# Target surface energy among films with (010) faces

Which of 11 films with (010) faces has a surface energy of 0.254 J/m², within 0.040 J/m²? Candidates are calculated one at a time with SevenNet-0+D3(BJ) in SevenNet. From earlier calculations, the candidates have the following values of mean nearest-neighbour distance:

```
candidate         crystal structure    film  mean nearest-neighbour distance (Å)
CsPbBr3(010)                   Pnma   9.1 Å                               3.0080
GaIn2As3(010)                    Cc  19.0 Å                               2.5175
Sc4InN5(010)                   Immm   4.6 Å                               2.1419
TaGaO4(010)                    P2/c  11.2 Å                               1.9149
ZrGeO4(010)                    Cmmm  10.1 Å                               1.9498
HfSnO4(010)                  P2_1/m   7.0 Å                               1.9947
HfO2(010)                    P2_1/c   5.2 Å                               1.9760
GaIn4Sb3As2(010)                 Cm   4.4 Å                               2.6462
Ta2O5(010)                     Cmmm  13.0 Å                               1.9380
Na2CeYSe4(010)                 C2/m   4.2 Å                               2.7680
LiInF4(010)                    Pbcn  17.6 Å                               1.9858
```

In earlier results on films with (010) faces, mean nearest-neighbour distances and surface energies mostly move in opposite directions, a larger mean nearest-neighbour distance going with a lower surface energy. The search relies on this.

1. First, GaIn2As3(010) is calculated. Its surface energy is 0.660 J/m².
2. Next, with a larger mean nearest-neighbour distance: GaIn4Sb3As2(010) (2.6462 Å), giving 0.469 J/m².
3. Linear estimate: mean nearest-neighbour distance of about 2.7911 Å. Nearest remaining candidate: Na2CeYSe4(010) (2.7680 Å), giving 0.771 J/m².
4. Na2CeYSe4(010) runs against the heuristic: its result lies further from the target. Other factors than mean nearest-neighbour distance matter, so the search continues. To lower the result, CsPbBr3(010) is tried, with a larger mean nearest-neighbour distance of 3.0080 Å. It gives 0.253 J/m².

This is the crystal being looked for. The search ends after four runs.